Target for this search: a formation energy of -2.24 eV/atom, within 0.10 eV/atom, among 9 crystals of four elements. Candidates are calculated in turn with LDA in SIESTA 5.4.2.

Below, each candidate is listed with its known mean atomic mass.

| candidate | structure | mean atomic mass (u) |
|---|---|---|
| Nb2SnPbO6 | P4/mmm | 61 |
| MgCdTeS | R3m | 74 |
| Sr2TaInO6 | Fm-3m | 57 |
| MgScS2I | I-4m2 | 52 |
| Zr2HfAlN | Cmcm | 80 |
| K4SiSnO6 | P2_1/m | 33 |
| Ag2PbAsP | P4mm | 106 |
| Ba2CaMoO6 | Fm-3m | 51 |
| ZrVSiGe | Pmm2 | 61 |

Guiding the choice is a rule from earlier results for crystals of four elements: a higher mean atomic mass mostly comes with a higher formation energy.

1. The search begins with ZrVSiGe, which gives -0.38 eV/atom.
2. Since the result is above the target, K4SiSnO6 is chosen next for its lower mean atomic mass of 33 u. Its result is -2.23 eV/atom.

With this result the crystal that was looked for has been found.